At what pressure does the lattice parameter a of Ru2AsS (Pmm2) reach 2.8607 Å, to within 0.0020 Å? We answer this with calculations using PBEsol in CP2K. We can carry out runs at 0, 5, 10 and 15 GPa and at no other settings.

Starting at 5 GPa, we find 2.8752 Å. So far the value is too high. Physics gives a clear hint here: pressure usually shortens the lattice parameters. Following that hint, we move to 15 GPa and obtain 2.8482 Å. A linear estimate from the last two runs puts the target near 10.4 GPa. The nearest setting we can use is 10 GPa, and it gives 2.8607 Å. The search is finished, since this value is close enough to 2.8607 Å. It took three runs.